## Poisson's ratio of B2PN (Amm2) as a function of strain along [100] under uniaxial stress

Calculations with PBE+D3(BJ) in Quantum ESPRESSO 7.5 are used to find the strain along [100] under uniaxial stress at which B2PN (Amm2) attains a Poisson's ratio of 0.300, to within 0.001. Calculations are available only at the settings -4.5, -3, -1.5 and 0 %.

The first run, at 0 %, gives 0.292. The value from the first run, made at the end of the available range, is too low. The search accordingly moves to the settings that remain on one side, beginning with -1.5 %, which gives 0.296.

A linear estimate from the last two results places the target near -3.0 %. The closest setting available, -3 %, yields 0.303. No setting in the available range achieves the target of 0.300 within the tolerance. The results for -3 % and -1.5 %, which are neighbours, lie on either side of it. The nearer of the two is -3 %, at 0.303, and a straight line through both results crosses the target at approximately -2.4 %.